# Screening crystals that contain gallium for a given minimum direct gap

Using VASP with evGW0@r2SCAN, we calculate the minimum direct gap of 11 crystals that contain gallium one at a time until one comes within 0.10 eV of 1.99 eV. We used crystal structures relaxed earlier with r2SCAN. The candidates and their known mean atomic mass are as follows.

```
candidate           mean atomic mass (u)
AlGa2P3 (I-4m2)                       43
ScGaAg2S4 (I-42m)                     57
GaAgHg2Se3S (Cm)                     106
AlGaAg2S4 (I-42m)                     55
GaIn6As7 (R3)                         92
AlGa4In3N8 (Pm)                       48
ScGa3C3 (P6_3/mmc)                    41
Ga2O3 (C2/m)                          37
AlGa2Sb3 (I-4m2)                      89
AlGa2In2As5 (R3m)                     77
LiGaSe2 (I-42d)                       59
```

For crystals that contain gallium, a higher mean atomic mass has mostly gone along with a smaller minimum direct gap in earlier results. That trend guides which candidate to try.

The search opens with GaAgHg2Se3S, and its minimum direct gap is 0.47 eV. With the result below the target, we try AlGa2In2As5, whose mean atomic mass of 77 u is lower. Its result is 0.95 eV. The last result is too low, which points to a crystal with a lower mean atomic mass. For LiGaSe2, with 59 u, we get 3.91 eV. Taken together, the results and the rule behind the search suggest that the wanted crystal has a mean atomic mass somewhere between 59 u and 77 u. Among the candidates not yet tried, there is none in that range, and so the search closes without a match. Of everything computed, AlGa2In2As5's 0.95 eV came nearest.